# Screening of crystals of two elements for a chosen density

Goal: a density of 3.56 g/cm³ (tolerance 0.20 g/cm³) among 12 crystals of two elements. Method: vdW-DF-cx in SIESTA 5.4.2, one candidate per run.

For every candidate, the mean atomic mass was known beforehand. It is listed below.

```
candidate	structure	mean atomic mass (u)
HgTe	zinc blende	164
SiC	wurtzite	20
PtTe2	CdI2 type	150
TlS	rock salt	118
FeI2	CdI2 type	103
CaF2	fluorite	26
CsH	rock salt	67
CdS	wurtzite	72
TaS2	P6_3/mmc	82
K2Se	antifluorite	52
KCl	rock salt	37
LiCl	rock salt	21
```

For crystals of two elements, earlier results show that a higher mean atomic mass mostly goes with a higher density, and I choose the next candidate on that basis. My first calculation was for PtTe2. It gave 9.92 g/cm³. Since the value exceeds the target, I took KCl, whose mean atomic mass is lower at 37 u. The result was 1.99 g/cm³. By a linear estimate from the last two results, the target corresponds to a mean atomic mass near 59 u. The closest candidate left is K2Se, at 52 u. It gave 2.31 g/cm³. From a straight line through the last two results, the target lies at a mean atomic mass of about 111 u. The run for TlS, the nearest remaining candidate at 118 u, gave 8.07 g/cm³. A straight line through the last two results puts the target at a mean atomic mass of about 66 u. Of the remaining candidates, CsH comes nearest (67 u), and it gave 3.43 g/cm³. That matches the target of 3.56 g/cm³ within the tolerance, so this is the crystal I was after.